Which pressure gives Pb6SeS5 (C2/m) a band gap of 0.72 eV, within 0.01 eV, is the question here, and calculations with HSE06@PBE in GPAW settle it. The structures we use had previously been relaxed with a different method, r2SCAN. We restrict the runs to 0, 1, 2 and 4 GPa, and no intermediate settings are computed.

Starting at 0 GPa, we find 0.79 eV.

With the first run at the edge of the range and its value too high, every remaining candidate lies on one side. The search turns to 2 GPa and obtains 0.65 eV.

From the last two runs, a linear estimate gives about 1.0 GPa. The nearest setting we can use is 1 GPa, which yields 0.72 eV.

This meets the target of 0.72 eV within the tolerance, so no further runs are needed.